# A survey of crystals of space group P4/nmm in search of a wanted density of states near the Fermi level

To find a crystal among 8 crystals of space group P4/nmm whose density of states near the Fermi level is 0.388 states/eV per atom, within 0.020 states/eV per atom, we run WC calculations in GPAW for one candidate at a time. These calculations start from structures previously relaxed with PBE. For each candidate, the mean atomic mass is known in advance, as listed here.

| candidate | mean atomic mass (u) |
|---|---|
| SrAu2As2 | 126.3 |
| Fe2P | 47.6 |
| Fe2Sb | 77.8 |
| VMnP | 45.6 |
| SrPt2As2 | 125.5 |
| SrPd2As2 | 90.1 |
| NbCrN | 53.0 |
| LiCoAs | 46.9 |

In earlier results for crystals of space group P4/nmm, the mean atomic mass and the density of states near the Fermi level mostly move in opposite directions, those with a higher mean atomic mass having a lower density of states near the Fermi level. We follow this trend in choosing. For LiCoAs, the first candidate, the result is 0.779 states/eV per atom. The result is too high. Following the rule of thumb, we pick SrPt2As2, which has a higher mean atomic mass of 125.5 u, and obtain 0.630 states/eV per atom. This is too high, so we turn to a crystal with a higher mean atomic mass: SrAu2As2, with 126.3 u. It gives 0.399 states/eV per atom. This is the crystal that was sought, so the search ends here.